Search over pressure for BiFeO3 (R3c): the change in volume per atom should come to -13.1 % within 0.4 %. Calculations: PBE, GPAW 26.7.0. The available settings are 5, 10, 15 and 20 GPa, and no runs can be made at other values.

Starting at 10 GPa, the result is -8.0 %. This is too high, but one point gives no direction. Trying 20 GPa, which gives -13.3 %. This is within the tolerance, so the search ends.